Calculations with PBE in the unnamed plane-wave code were used to find the biaxial strain in the (001) plane at which the density of ZrTiZn2O6 (C2/m) is 4.74 g/cm³, within 0.01 g/cm³. There are no runs outside -2, -1, 0, +1 and +2 %, so intermediate settings cannot be checked.

The initial calculation at +2 % gives 4.63 g/cm³. Current result: too low. Stretching a crystal usually lowers its density, so the correction points one way, and +1 % is the next run. It gives 4.69 g/cm³. A straight line through the last two runs hits the target at about +0.2 %. The nearest available setting is 0 %, which gives 4.74 g/cm³. This meets the target within the tolerance. Total: three runs.